The question here is which strain along [001] under uniaxial stress brings the mean nearest-neighbour distance of NbNi3 (I4/mmm) to 2.5915 Å within 0.0020 Å. It is answered with PET-OMat-S calculations in UPET 0.3.1. At settings other than -2, -1, 0, +1 and +2 %, no runs could be done.

A first run at 0 % results in 2.5734 Å. Too low so far, and with only one run the direction is not known. A second run at +2 % gives 2.5568 Å. From a straight line through the last two runs, the target should be reached near −2.2 %. The run at −2 %, the nearest available setting, gives 2.5926 Å. The difference from the target is within the tolerance, and the search was complete after three runs.